At which biaxial strain in its plane does the film height of YCI (single layer) reach 6.82 Å, within 0.01 Å? This is answered with PBE calculations in VASP 6.6.1. The available settings are limited to -1.2, 0, +1.2 and +2.4 %.

The search begins at +1.2 %, with a result of 6.88 Å. The value is too high, and one run does not show the direction. A second run at 0 % gives 6.95 Å. The last two runs, joined by a straight line, put the target near +2.2 %. The run at +2.4 %, the closest setting available, gives 6.82 Å. The target was 6.82 Å. This result is within tolerance, and the search stops here.